Which of these 9 crystals that contain hafnium has a Debye temperature of 232.70 K, within 10.00 K? We find out by calculating Debye temperature for one candidate after another with PET-MAD-S 1.6 in UPET.

The table below collects the volume per atom of the candidates, as found in earlier calculations.

```
candidate      structure  volume per atom (Å³)
HfPdGe2           P4/mmm                  16.4
ZrHf4C5             Immm                  12.6
HfMoN2              Pnnm                  11.0
Ca3ZrHf2N6          C2/m                  13.0
Hf2Pt2SeS7            Cm                  21.9
ZrHf3Re8            P3m1                  17.1
HfNbMo2             P2/m                  17.5
ZrHfSi2           Pmn2_1                  17.3
HfNF        half-Heusler                  11.3
```

Earlier results for crystals that contain hafnium show that those with a larger volume per atom mostly have a lower Debye temperature. We can use that to guide the choice. We begin with HfMoN2 and get a Debye temperature of 576.96 K. Since the result is above the target, we pick ZrHfSi2 with its larger volume per atom of 17.3 Å³. That gives 432.07 K. Too high. Next is Hf2Pt2SeS7, whose volume per atom is larger at 21.9 Å³, and it gives 227.15 K. This one meets the target of 232.70 K within the tolerance, which makes it the crystal we were after.